The task is to find the strain along [100] under uniaxial stress at which Ta3Nb3Sn2 (Pmm2) has a density of states near the Fermi level of 1.06 states/eV per atom, to within 0.01 states/eV per atom. The calculations use PBEsol in VASP. The choice of settings is limited to -2, -1, 0, +1 and +2 %.

The search begins at 0 %, with a result of 1.16 states/eV per atom. The result exceeds the target. A second run at +2 % is needed to see the trend, and it yields 1.22 states/eV per atom.

Since the last change led away from the target, we try -2 % instead and obtain 1.06 states/eV per atom. This meets the target of 1.06 states/eV per atom within the tolerance, and the search stops.